### Candidates among crystals of space group R-3m for a specified density

Question: which of 10 crystals of space group R-3m reaches a density of 10.0 g/cm³, within 0.3 g/cm³? I compute candidates one by one using MS2 in VASP 6.6.1. The mean atomic mass is already known for each candidate, as listed below.

```
candidate	mean atomic mass (u)
CuBiCl4	69
SnPbSe2	121
NaAlO2	20
CuBiF4	58
CuBiBr4	99
MgAl	26
MnS	43
SiGe	50
PdPt	151
CsLuS2	93
```

Within crystals of space group R-3m, earlier results link a higher mean atomic mass to a higher density in most cases. I let this steer the search.

My first run is for CuBiCl4. The density is 4.8 g/cm³. Since the value falls short, I move to a higher mean atomic mass and choose SnPbSe2 (121 u). The result is 7.3 g/cm³. Too low. I pick PdPt, with a higher mean atomic mass of 151 u, and get 17.1 g/cm³. After three runs, I find no untried candidate with a mean atomic mass between 121 u and 151 u, which is the range where the results so far and the search rule place the wanted crystal. The closest result was that of SnPbSe2, at 7.3 g/cm³.